## Adjustment of biaxial strain in the (001) plane to a target band gap in AlGa6SbAs6 (Cm)

Calculations with PBEsol, carried out in GPAW 26.7.0, are used to find the biaxial strain in the (001) plane at which AlGa6SbAs6 (Cm) has a band gap of 0.259 eV, to within 0.008 eV. At settings other than -1.6, -0.8, 0, +0.8 and +1.6 %, no runs could be done.

At -0.8 %, the first calculation yields 0.318 eV. This value is too high. Since a single run does not indicate in which direction to proceed, a second run is made at 0 %. It gives 0.289 eV.

A straight line fitted through the two latest points meets the target near +0.83 %. The closest setting available, +0.8 %, yields 0.256 eV. The deviation from the target is now within the tolerance, and the search is concluded.